# A crystal with the wanted shear modulus among crystals of space group Cm

Which of these 13 crystals of space group Cm has a shear modulus of 53.6 GPa, within 5.0 GPa? I calculated the shear modulus one candidate at a time with MACE-MPA-0 in MACE 0.3.16.

From earlier calculations, the mean nearest-neighbour distance of each candidate is already known:

| candidate | mean nearest-neighbour distance (Å) |
|---|---|
| MgZn3Cd2O6 | 2.03 |
| B3AsPN | 1.76 |
| BaSr3Hg2Bi4 | 3.18 |
| Al5GaAs5P | 2.45 |
| Zr2Hf3TiN6 | 2.22 |
| Nb2AsP3 | 2.50 |
| AlIn3SbAsP2 | 2.53 |
| TaNb3N4O4 | 1.96 |
| Ca5CdO6 | 2.30 |
| Hf2Ta3MoC6 | 2.21 |
| Ti5GeSnC5 | 2.11 |
| Ge2Sn2TeSe3 | 2.78 |
| Zn4Cd2Se3S3 | 2.44 |

Among crystals of space group Cm, a larger mean nearest-neighbour distance has mostly gone with a lower shear modulus in earlier results, so the search uses that as a guide.

Ge2Sn2TeSe3 goes first and comes out at 13.1 GPa.

Too low. Going to a smaller mean nearest-neighbour distance, I picked AlIn3SbAsP2 (2.53 Å), which gives 25.4 GPa.

The last two results, joined by a straight line, point to a mean nearest-neighbour distance of about 1.96 Å. Among the candidates left, TaNb3N4O4 is nearest, with 1.96 Å, and gives 56.9 GPa.

So this crystal is the one, and no further candidates need checking.